Which of the crystals that contain sulfur meets a target minimum direct gap?

From a pool of 10 crystals that contain sulfur, one candidate at a time is calculated with PBE+D3 in SIESTA, with the goal of finding a minimum direct gap of 0.34 eV to within 0.06 eV.

The candidates and their known values of the mean atomic mass are given in the following table.

| candidate | structure | mean atomic mass (u) |
|---|---|---|
| Zn3HgS4 | Pm | 65.62 |
| CdS | wurtzite | 72.23 |
| K2S | antifluorite | 36.75 |
| InAgTeS | I2_12_12_1 | 95.59 |
| Ga8Te3Se3S2 | Pm | 77.60 |
| CdS | zinc blende | 72.23 |
| BiSBr | Pnma | 106.98 |
| In2SeS | P-6m2 | 85.17 |
| Cd4SeS3 | Cm | 78.10 |
| SnS2 | CdI2 type | 60.94 |

The choice of candidates is guided by the observation, from earlier results for crystals that contain sulfur, that a higher mean atomic mass tends to coincide with a smaller minimum direct gap.

1. The first candidate, CdS (zinc blende), gives a minimum direct gap of 1.28 eV.
2. Since the result lies above the target, the next candidate should have a higher mean atomic mass. The choice is InAgTeS (95.59 u), giving 0.36 eV.

As this matches the target within the tolerance, the crystal sought has been found and the search terminates.